Among 15 crystals that contain carbon, one is sought whose formation energy equals -0.28 eV/atom to within 0.04 eV/atom. Candidates are calculated one by one with rVV10 in the unnamed plane-wave code.

The mean nearest-neighbour distance of each candidate is known from earlier calculations and is listed below.

| candidate | structure | mean nearest-neighbour distance (Å) |
|---|---|---|
| Si3GeSnC3 | P3m1 | 2.026 |
| H8C16O3 | P2_12_12_1 | 1.205 |
| CO2 | Pbcn | 1.172 |
| PH2SeC8F3 | P-1 | 1.363 |
| Mo3GeSnC3 | P3m1 | 2.239 |
| TeH6C8 | P2_1 | 1.233 |
| LiAuB2C2 | P-3m1 | 1.896 |
| AlBCS | P3m1 | 1.993 |
| GeSn5C4 | P3m1 | 2.274 |
| C4S3Cl4 | P-1 | 1.675 |
| PbH22C16Br6N2F2 | P-1 | 1.342 |
| B2TeC | R3m | 1.804 |
| ZnH6C2 | P2_1/c | 1.194 |
| Te2H16C11 | P-1 | 1.211 |
| Zr3Si4Ge4C3 | R3m | 2.218 |

The choice is guided by earlier results for crystals that contain carbon. In these, a larger mean nearest-neighbour distance mostly accompanies a higher formation energy. Starting with B2TeC, the result is 0.78 eV/atom. Since the value is too high, the search moves to a smaller mean nearest-neighbour distance. CO2, with 1.172 Å, gives -1.43 eV/atom. A value below the target calls for a larger mean nearest-neighbour distance. The choice is C4S3Cl4, whose mean nearest-neighbour distance is 1.675 Å, and its result is -0.06 eV/atom. A value above the target calls for a smaller mean nearest-neighbour distance. The choice is PH2SeC8F3, whose mean nearest-neighbour distance is 1.363 Å, and its result is -0.31 eV/atom. The target was -0.28 eV/atom. This crystal meets it within the tolerance, so the search stops here.